## Finding the right shear strain between [001] and [010] for the mean nearest-neighbour distance of GeSnO4 (Cmmm)

We looked for the shear strain between [001] and [010] that brings the mean nearest-neighbour distance of GeSnO4 (Cmmm) to 1.9468 Å, with a tolerance of 0.0008 Å, using PBE in CP2K. Only the settings 0, +1.8, +3.6 and +5.4 % were possible for the runs.

We started at 0 % and got 1.9616 Å.

The value from the first run, at the extreme setting, was too high. With only one direction left to go, we moved on to +3.6 %. This run gave 1.9513 Å.

From a straight line through the last two runs we expect the target at about +5.2 %. The nearest setting is +5.4 %, giving 1.9463 Å.

That lies within the tolerance of the target, so no more runs are needed.